In this exercise we ask at which share of Sb replaced by As the mean nearest-neighbour distance of CaInSb (R3m) reaches 2.8337 Å, within 0.0090 Å. We answer it with PET-OMAD-S calculations in UPET. For this exercise, a calculation can be done at 0, 25, 50, 75 and 100 %, but not in between or beyond these values.

At 75 %, the first calculation gives 2.8599 Å. Too high so far. To see which way the value moves, we make a second run at 50 %, which gives 2.8823 Å. That step was in the wrong direction, so we try 100 % instead. It gives 2.8342 Å. This is within the tolerance, so the search ends here.